We look for the biaxial strain in the (001) plane at which Y2Sc2AlInN6 (P2/m) has a volume per atom of 11.29 Å³. A result within 0.04 Å³ of this counts as a match. All runs use PET-OMAD-S+D3(BJ) in UPET 0.3.1. To answer this, we work with a short list of settings: -4.5, -3, -1.5 and 0 %. No other settings can be used for the runs.

As a starting point we choose 0 %, and the calculation gives 11.80 Å³. Let us use what we know from physics. The current value is too high, and stretching a crystal usually gives it more volume. That points us toward −3 %, and the calculation gives 11.29 Å³. This is within the tolerance, so we stop. In total the search needed two runs.